Here the question is which of 13 crystals that contain germanium reaches a density of 7.5 g/cm³, give or take 0.3 g/cm³. The density is computed for one candidate at a time, with PBEsol in GPAW. The mean atomic mass of each candidate is already known and is listed below.

| candidate | structure | mean atomic mass (u) |
|---|---|---|
| Si8Ge7C | F-43m | 46.6 |
| Hf3Si2GeN8 | Pm | 55.5 |
| YCu2Ge2 | I4/mmm | 72.3 |
| SiGeSnN4 | Cc | 39.4 |
| CoPtGe2 | P2_1 | 99.8 |
| Ni4SiGe | Pmn2_1 | 55.9 |
| MgSi2GeN4 | I-4 | 26.1 |
| PdPt3Si3Ge | Pm | 106.1 |
| Ti3Co3SiGe2 | P-62m | 54.9 |
| GaInGeTe4 | I-4m2 | 109.7 |
| ZnCdGe2As4 | I-4 | 77.8 |
| GeBi2Te2S2 | I-4m2 | 115.7 |
| CoGe | P6_3/mmc | 65.8 |

Earlier results for crystals that contain germanium show that those with a higher mean atomic mass mostly have a higher density, and we use this to guide the choice.

First, MgSi2GeN4 is calculated, with a result of 3.8 g/cm³. The result lies below the target, so we pick YCu2Ge2, whose mean atomic mass of 72.3 u is higher. Its result is 7.3 g/cm³. With this result inside the tolerance, the search stops here, after two runs.